Which pressure gives Cs2TiCl6 (Fm-3m) a density of 3.6 g/cm³? The tolerance is 0.1 g/cm³. Runs with PBEsol in VASP settle this. Each run must use one of the settings 0, 1.5, 3, 4.5 and 6 GPa.

The first run, at 4.5 GPa, gives 4.0 g/cm³.

The result up to now is too high. The relevant fact is that pressure raises the density. This points toward 1.5 GPa. At 1.5 GPa the value is 3.6 g/cm³.

The tolerance is met. The search is complete after two runs.